Using PBE0 in VASP 6.6.1, we calculate the minimum direct gap of 16 crystals that contain aluminium one by one until a value of 1.8 eV, within 0.2 eV, is found. The calculations start from structures that had been relaxed with PBEsol. The table below lists the known mean atomic mass of every candidate.

| candidate | structure | mean atomic mass (u) |
|---|---|---|
| Al2In5As6N | Imm2 | 77.97 |
| Al3SbAs2 | I-4m2 | 58.76 |
| AlGa4SbAs4 | I-4m2 | 72.73 |
| AlH3 | R-3c | 7.50 |
| Al3BN4 | Pm | 18.47 |
| AlPSe4 | I-4 | 62.31 |
| Al2In3P4N | R3m | 53.63 |
| AlGaCu2Te4 | I-4 | 91.77 |
| InAlN2 | P3m1 | 42.45 |
| LaSc2AlO6 | R3 | 35.18 |
| AlSb | zinc blende | 74.37 |
| AlGa3In2As6 | P3m1 | 76.28 |
| Al3GaAs2P2 | R3m | 45.31 |
| ScAlIn2O6 | R3 | 39.76 |
| InAlSb2 | F-43m | 96.33 |
| TaAlO4 | P-4m2 | 45.32 |

The choice of the next candidate follows a tendency seen in earlier results for crystals that contain aluminium, where a higher mean atomic mass mostly goes with a smaller minimum direct gap.

A first calculation for LaSc2AlO6 yields 6.7 eV. Since the result is too high, the next candidate should have a higher mean atomic mass. We choose InAlSb2, with 96.33 u, and obtain 2.0 eV. This value agrees with the target of 1.8 eV within the tolerance, so this crystal is the one looked for.